Search among films that contain nitrogen for a given ionisation energy

Using r2SCAN in GPAW, candidates from 11 films that contain nitrogen are calculated in turn to find an ionisation energy of 5.453 eV, within 0.100 eV.

Each candidate and its band gap, computed earlier:

```
candidate,crystal structure,film,band gap (eV)
YN(110),rock salt,6.9 Å,1.23
CdCN2(10-10),R-3m,6.1 Å,0.80
CdSiSbN(11-20),P3m1,9.8 Å,0.98
NaCNO(11-20),R3m,5.2 Å,5.05
AlB2N3(010),Cc,12.1 Å,3.05
InN(10-10),wurtzite,12.3 Å,0.33
KSeCN(010),Pbcm,16.7 Å,4.19
Sr4CoCuN4(100),C2/m,12.4 Å,0.19
CsCSN(100),Pnma,7.9 Å,4.77
ScIn2N3(100),Cmc2_1,5.3 Å,1.07
HfNbNO3(100),P2_1,5.0 Å,2.71
```

In films that contain nitrogen, band gap is a useful guide, since earlier results mostly pair a larger band gap with a higher ionisation energy.

First candidate: NaCNO(11-20), with an ionisation energy of 6.231 eV.

That is too high, so the next candidate should have a smaller band gap: KSeCN(010), with 4.19 eV, which gives 5.830 eV.

Linear estimate from the last two results: a band gap of about 3.38 eV. Next is AlB2N3(010) (3.05 eV), the closest left, with 5.491 eV.

That matches the target of 5.453 eV within the tolerance. Search done after three runs.